## Screening of crystals of three elements for a target minimum direct gap

Which of 9 crystals of three elements has a minimum direct gap of 0.814 eV within 0.200 eV? To answer this, candidates were calculated one after another using WC as implemented in GPAW. The atomic positions and cell parameters used were those obtained from a previous LDA relaxation. The table below lists the candidates together with their mean atomic mass, which is known in advance.

| candidate | structure | mean atomic mass (u) |
|---|---|---|
| ScTaO4 | P-4m2 | 48 |
| TiGe3C4 | P3m1 | 39 |
| Li2SeO3 | Cc | 23 |
| Si3GeO8 | C2 | 24 |
| Ag3SbS3 | R3c | 77 |
| Zn2TeSe | P3m1 | 84 |
| K4BrCl3 | Pmmm | 43 |
| Mg2ZnO3 | P-3m1 | 27 |
| Al2Ga3P5 | Cm | 42 |

Previous results for crystals of three elements show a general tendency for the minimum direct gap to be smaller when the mean atomic mass is higher, and candidates were chosen with this in mind.

The first calculation, for Al2Ga3P5, yields a minimum direct gap of 1.904 eV.

Being above the target, this result points to a higher mean atomic mass. ScTaO4, with 48 u, was therefore calculated next and gives 2.962 eV.

The result for ScTaO4 moved away from the target, contrary to the rule of thumb, so the mean atomic mass is evidently not the only factor. Since the result is too high, a candidate with a higher mean atomic mass was selected, namely Ag3SbS3 (77 u), which gives 0.684 eV.

With a value of 0.684 eV, Ag3SbS3 meets the target of 0.814 eV after three runs.